Calculations with PBEsol in VASP 6.6.1 were made one candidate at a time to find which of 11 crystals that contain tantalum had an effective hole mass of 0.57 mₑ, with a tolerance of 0.05 mₑ. The band gap of each candidate was known from earlier calculations and is listed in the following table.

\begin{tabular}{lr}
\hline
candidate & band gap (eV) \\
\hline
TaNb3Ga4O16 (I-42m) & 1.81 \\
LuScTa2O8 (I-4m2) & 3.96 \\
ScTaPb2O6 (Imm2) & 2.70 \\
LuY5Ta2O14 (C2/m) & 3.41 \\
LuYTa2O8 (C2) & 3.92 \\
SrTa2Bi2O9 (I4/mmm) & 2.13 \\
Ba2Sr3Ta2Nb2O15 (P3m1) & 3.06 \\
ScTaGe2O6 (Amm2) & 2.84 \\
TaPb2BiO6 (Amm2) & 1.45 \\
TaAlSi2O8 (I-4m2) & 3.85 \\
La3Y3Ta2O14 (Pm) & 3.49 \\
\hline
\end{tabular}

The selection was guided by earlier results for crystals that contain tantalum, in which the effective hole mass was mostly larger where the band gap was larger.

The first crystal calculated was TaAlSi2O8. Its effective hole mass came out at 1.89 mₑ. The value lay above the target. The next candidate therefore had a smaller band gap: TaNb3Ga4O16, with 1.81 eV, which gave 1.23 mₑ. The result exceeded the target, and a candidate with a smaller band gap was chosen, TaPb2BiO6 at 1.45 eV. This gave 0.60 mₑ. This crystal was therefore the one sought, and the search ended after three runs.